The target is a Fermi velocity of 2.932 ×10⁵ m/s for CuO (P4_2/mmc), within 0.007 ×10⁵ m/s. We calculate with PBE in VASP to locate the strain along [001] under uniaxial stress that gives it. Runs are available at -1.5, -0.75, 0, +0.75 and +1.5 % and at no other setting.

We start at +1.5 % and obtain 2.863 ×10⁵ m/s.
Because the first run sits at an extreme setting and falls short of the target, every remaining candidate lies on one side of it. The next run uses +0.75 % and yields 2.894 ×10⁵ m/s.
The last two runs define a straight line that hits the target at about -0.17 %. We calculate at the nearest available setting, 0 %, which gives 2.927 ×10⁵ m/s.
That meets the target of 2.932 ×10⁵ m/s within the tolerance, and the search stops after three runs.